The aim is to find the pressure at which the volume per atom of Mn3RhN (Pm-3m) reaches 9.90 Å³, within 0.02 Å³. Calculations with LDA in Quantum ESPRESSO answer this. Runs could be carried out at 0, 3, 6 and 12 GPa and at no other setting.

Starting at 0 GPa, the calculation returns 9.95 Å³.

It is known that pressure lowers the volume per atom. With the current value too high, this fixes the side on which the next setting lies. The run at 6 GPa gave 9.78 Å³.

A straight line through the last two runs reaches the target at about 1.8 GPa. The nearest available setting is 3 GPa, which gives 9.87 Å³.

The settings 0 GPa and 3 GPa are adjacent in the available range. The target, 9.90 Å³, falls between their results. Neither result is within the tolerance, so no setting meets the target. The nearest result comes from 3 GPa and is 9.87 Å³. Linear interpolation between the two places the target at about 1.9 GPa.